The question is at which pressure the lattice parameter c of InN (wurtzite) reaches 5.694 Å, within 0.003 Å. Calculations with PBEsol in the unnamed plane-wave code are used to answer it. The accessible settings are limited to 0, 1.5, 3 and 4.5 GPa, and the answer is therefore confined to these values.

Starting at 3 GPa, the calculation yielded 5.672 Å.

Since the value so far is too low and pressure usually shortens the lattice parameters, the search continued with 1.5 GPa. This run gave 5.693 Å.

This result falls within the accepted tolerance around the target of 5.694 Å. No further setting was tested.